Calculations with r2SCAN in GPAW determine at which pressure the minimum direct gap of K2TeOF4 (Cmcm) reaches 5.394 eV, to within 0.010 eV. The accessible settings are limited to 0, 1.5, 3 and 4.5 GPa.

The first run, at 3 GPa, gives 5.317 eV. This is too low, and a single run does not show which way to go. A second run at 4.5 GPa gives 5.250 eV. By a linear estimate the target lies at about 1.3 GPa. The run at 1.5 GPa, the nearest setting, gives 5.394 eV. The result lies close enough to 5.394 eV, within the tolerance, and the search is complete.